How the pressure sets the mean nearest-neighbour distance of Ga5As3N2 (Imm2)

The question is simple: for which pressure does the mean nearest-neighbour distance of Ga5As3N2 (Imm2) come to 2.1196 Å, within a margin of 0.0020 Å? Calculations with PET-MAD-S 1.6 in UPET supply the answer. The calculations can only be run at a fixed set of settings, however: 0, 3, 6 and 12 GPa.

The first run, at 0 GPa, gives 2.1395 Å. Because pressure usually brings the atoms closer together, a value that is too high points towards 3 GPa. Running that setting yields 2.1258 Å. We are heading the right way but have not gone far enough, so 6 GPa comes next. It gives 2.1133 Å. No available setting hits the target. The neighbouring settings 3 GPa and 6 GPa bracket 2.1196 Å, yet both miss it by more than the tolerance allows. The nearest result comes from 3 GPa, with 2.1258 Å. Interpolating linearly between them puts the target at roughly 4.5 GPa.

Below, the runs are listed one by one, in the same order as they were performed.

```
pressure (GPa)  mean nearest-neighbour distance (Å)
0                                            2.1395
3                                            2.1258
6                                            2.1133
```